Finding the pressure at which Ba2CuTeSe6 (I4/m) has the desired density

This search concerns Ba2CuTeSe6 (I4/m): which pressure brings its density to 5.39 g/cm³, within 0.01 g/cm³? Each run is a calculation with PET-OMat-S in UPET. The available settings are limited to 0, 0.5, 1 and 1.5 GPa, and no runs can be made at other values.

The initial run at 0 GPa gives a value of 5.32 g/cm³. It is known that pressure raises the density. With the current value too low, this points to 0.5 GPa as the next setting, which gives 5.39 g/cm³. Since this is within the tolerance, the search is closed, having taken two runs in total.